## Pressure and the mean nearest-neighbour distance of InP (zinc blende)

Target: a mean nearest-neighbour distance of 2.5494 Å ± 0.0020 Å for InP (zinc blende), by adjusting the pressure. Calculations: vdW-DF-cx, SIESTA 5.4.2. The calculations can be run at 0, 1, 2 and 3 GPa and at no other settings.

We start at 3 GPa and obtain 2.5335 Å. The current result is too low, and pressure usually brings the atoms closer together. The search therefore moves to 2 GPa and obtains 2.5448 Å.

The direction was right, the step too short. At 1 GPa, further on, the result is 2.5565 Å. Between 1 GPa and 2 GPa there is no further setting, and the target 2.5494 Å lies between their results. Neither is within the tolerance. The closest result is 2.5448 Å, from 2 GPa. Interpolating linearly, the target would be met at about 1.6 GPa.